## Screening crystals of space group P-4m2 for a given Fermi velocity

A Fermi velocity of 3.97 ×10⁵ m/s, within 0.06 ×10⁵ m/s, is sought among 8 crystals of space group P-4m2. Candidates are calculated one after another with WC in FLEUR MaX-R8.1. The geometries come from an earlier relaxation with PBEsol.

The table below gives the known mean atomic mass of every candidate.

```
candidate  mean atomic mass (u)
WSiC2                        59
NbSnC2                       59
AlSbAs2                      75
BSbN2                        40
TaSnC2                       81
TiVC2                        31
MoSiC2                       37
B2SbN                        39
```

For crystals of space group P-4m2, earlier results link a higher mean atomic mass with a higher Fermi velocity in most cases. The choice of the next candidate followed this rule.

The first calculation, for B2SbN, gives 6.36 ×10⁵ m/s. The result is too high. The next crystal, TiVC2, has a lower mean atomic mass of 31 u. It yields 3.80 ×10⁵ m/s. A straight line through the last two results puts the target at a mean atomic mass of about 32 u. Of the remaining candidates, MoSiC2 comes nearest, with 37 u. It gives 3.97 ×10⁵ m/s. This is the crystal that was looked for. No further crystals were checked.